This search asks which biaxial strain in the (100) plane gives Ba2ZrSnO6 (P4/mmm) a band gap of 3.7 eV, within 0.1 eV. The calculations are done with HSE06@PBE in GPAW 26.7.0. The geometries used here come from an earlier relaxation with PBEsol. Runs can be done at -1.5, 0, +1.5 and +3 %, but not at any setting in between or beyond.

The first run, at 0 %, gives 4.0 eV.

We are above the target, and with only one run we cannot say which way to go. Trying -1.5 % gives 4.3 eV.

From a straight line through the two latest results, the target should be reached at about +1.5 %. Running at +1.5 %, the nearest option, gives 3.7 eV.

This lies within the tolerance, and we stop here after three runs.

All runs from this study are collected in the following table, from first to last.

\begin{tabular}{lr}
\hline
strain (\%) & band gap (eV) \\
\hline
0 & 4.0 \\
-1.5 & 4.3 \\
1.5 & 3.7 \\
\hline
\end{tabular}